The task is to find, among 9 crystals of space group I4mm that contain molybdenum, a crystal with a mean nearest-neighbour distance of 2.81 Å, to within 0.01 Å. Each candidate is calculated separately with SevenNet-0 in SevenNet.

For guidance we use the mean atomic mass, which is known for all candidates:

```
candidate  mean atomic mass (u)
MoSiGe                     65.6
ZrTiMoN3                   46.2
W3MoSi7Ge                  76.4
TaNbMo                    123.3
CuAg2Mo2                   94.2
CuRh2Mo2                   92.3
TaWMo                     153.6
TiTaMo                    108.3
CuPt2Mo2                  129.1
```

Earlier results for crystals of space group I4mm that contain molybdenum suggest a rule. Those with a higher mean atomic mass mostly show a larger mean nearest-neighbour distance, and this steers the choice.

We start with CuRh2Mo2 and obtain a mean nearest-neighbour distance of 2.70 Å.

This is too low, so the next candidate has a higher mean atomic mass: TiTaMo, with 108.3 u. It gives 2.77 Å.

The last two results, joined by a straight line, point to a mean atomic mass near 117.4 u. Running TaNbMo, whose mean atomic mass of 123.3 u is the nearest among those left, gives 2.81 Å.

This crystal meets the target of 2.81 Å, and the search stops here.